# Reaching a target volume per atom for In4Te3S3 (C2/m) by varying the biaxial strain in the (100) plane

The aim here is to find the biaxial strain in the (100) plane at which In4Te3S3 (C2/m) has a volume per atom of 27.22 Å³, to within 0.05 Å³, using r2SCAN+rVV10 in the unnamed plane-wave code. We can run calculations at -2, -1, 0, +1 and +2 %, and at no other settings.

The search begins at +1 %, with a result of 28.08 Å³.

So far the value is too high. Since stretching a crystal usually gives it more volume, the next run moves to the side that this points to, with −1 %, and gives 27.56 Å³.

From a linear estimate based on the last two runs, the target lies at about −2.3 %. Running at −2 %, the nearest available setting, yields 27.25 Å³.

This is close enough to the target of 27.22 Å³, within the tolerance, and the search ends after three runs.